Which of the crystals that contain cobalt comes closest to a target density

Among 14 crystals that contain cobalt, which one reaches a density of 7.02 g/cm³, within 0.30 g/cm³? Candidates are calculated one by one with PET-OMat-S in UPET 0.3.1. Each candidate's mean atomic mass is already available and listed here.

| candidate | structure | mean atomic mass (u) |
|---|---|---|
| Al5Co3Ru2 | P-6m2 | 51.38 |
| GdCo2Ni3 | Cmmm | 75.20 |
| Co2NiIr | P4/mmm | 92.19 |
| TbGa5Co | P4/mmm | 80.93 |
| CoNiPtW | Pmmm | 124.14 |
| Co2CS | Pmn2_1 | 40.48 |
| Co3MoSi3Ge | R3 | 53.70 |
| FeCoNi9Pt | P3m1 | 69.84 |
| Fe6CoNi2Pd | P4mm | 61.78 |
| TiTa2Co8Mo | P3m1 | 81.43 |
| FeCo2Pd2 | C2/m | 77.31 |
| Fe2Co5 | C2/m | 58.05 |
| CoCu2Ru | P3m1 | 71.77 |
| Co4Ni2PtIrSi8 | Cm | 60.32 |

Going by earlier results for crystals that contain cobalt, those with a higher mean atomic mass mostly have a higher density. This guides which one to try.

I began with Fe6CoNi2Pd and got a density of 8.58 g/cm³. Too high. Moving to a lower mean atomic mass, the next candidate is Al5Co3Ru2 at 51.38 u, giving 6.16 g/cm³. Based on a straight line through the previous two results, a mean atomic mass of about 55.08 u should do it. That makes Co3MoSi3Ge (53.70 u) the best choice left, and it gives 7.15 g/cm³. It falls within the tolerance, so the crystal has been found.